Target: a formation energy of -0.86 eV/atom for ZrNb3B8 (P6/mmm), within 0.01 eV/atom. Calculations with PET-OMat-S in UPET search over share of Nb replaced by Ti. Runs can be made at 0, 33.3, 66.7 and 100 % and at no other settings.

A first calculation at 0 % yields -0.77 eV/atom.
The first run used the extreme setting and gave a value that is too high, so only settings on one side remain. The next is 33.3 %, which gives -0.86 eV/atom.
That meets the target of -0.86 eV/atom within tolerance. The search stops here, after two runs.